At which strain along [010] under uniaxial stress does the uniaxial stress of Ni3Sn4 (C2/m) come to 0.5 GPa, within 0.1 GPa? We answer this with PBE runs in VASP. We can run the calculations only at -1, -0.5, +0.5 and +1 %.

First run at −1 %: −0.9 GPa.

So far the value is too low, and more stretching needs more tensile stress. This points to −0.5 % as the next setting. It gives −0.5 GPa.

The last step goes the right way but not far enough. We move on to +1 % and get 1.0 GPa.

A straight line through the last two runs reaches the target at about +0.50 %. The nearest available setting is +0.5 %, and it gives 0.5 GPa.

This meets the target of 0.5 GPa, so no further runs are needed.